We searched 8 films that contain indium for one with an ionisation energy of 5.048 eV, to within 0.060 eV. Candidates were calculated one after the other with PBE in SIESTA. The geometries entering these calculations come from a prior relaxation with LDA.

Below, the candidates are listed together with their band gap from earlier calculations.

\begin{tabular}{lrrr}
\hline
candidate & crystal structure & film & band gap (eV) \\
\hline
AlInSbAs(11-20) & P3m1 & 6.4 Å & 0.5 \\
ScInN2(110) & P4/mmm & 9.0 Å & 0.3 \\
ScInCdO4(11-20) & R3m & 3.4 Å & 2.1 \\
Al4InSbAs4(010) & Imm2 & 8.2 Å & 0.9 \\
In5SbAs2P2(100) & I-4m2 & 8.6 Å & 0.9 \\
Sc2InN3(11-20) & P3m1 & 6.9 Å & 1.4 \\
InAs(11-20) & wurtzite & 6.4 Å & 1.1 \\
Sc2AlIn3N6(010) & C2/m & 9.5 Å & 0.7 \\
\hline
\end{tabular}

In earlier results for films that contain indium, the band gap and the ionisation energy mostly rise together, so that a larger band gap goes with a higher ionisation energy. We use this to pick candidates.

For the first candidate, ScInN2(110), the calculation yields an ionisation energy of 3.627 eV. This is below the target, so we turned to Sc2InN3(11-20), whose band gap of 1.4 eV is larger. Its result is 3.714 eV. Too low a value calls for a larger band gap. The next candidate is ScInCdO4(11-20), at 2.1 eV, and it gives 5.698 eV. The search did not yield a suitable crystal for the target of 5.048 eV. Based on the values obtained and the rule used to choose candidates, such a crystal should have a band gap between 1.4 eV and 2.1 eV. There is no untried candidate in this range. The nearest value was that of ScInCdO4(11-20), 5.698 eV.